Among 11 crystals of space group I-4m2, we searched for one with a Debye temperature of 509 K, within 10 K, calculating one candidate at a time with UPET at the PET-OMAD-S level. The mean atomic mass of each candidate, which was already known, is listed in the following table.

```
candidate,mean atomic mass (u)
Al2In3P5,55.3
Y2AsPO8,34.3
InB2P3,38.2
Ga3As2P,65.0
In5Sb3As2,108.9
Al3AsN2,30.6
Ge5Sn,80.3
Lu2VAsO8,50.3
AlIn2As2N,70.1
MgHg2Te3,134.7
YScP2O8,27.0
```

For crystals of space group I-4m2, earlier results indicate that the Debye temperature is mostly lower where the mean atomic mass is higher. We use this to guide the choice.

A first calculation for Al2In3P5 gives 343 K.

The value lies below the target, and the next candidate, Al3AsN2, has a lower mean atomic mass of 30.6 u. It yields 529 K.

On a linear estimate from the two most recent results, the target corresponds to a mean atomic mass near 33.3 u. The closest remaining candidate is Y2AsPO8, at 34.3 u. Its result is 515 K.

This matches the target of 509 K within the tolerance, so this crystal is the one in question.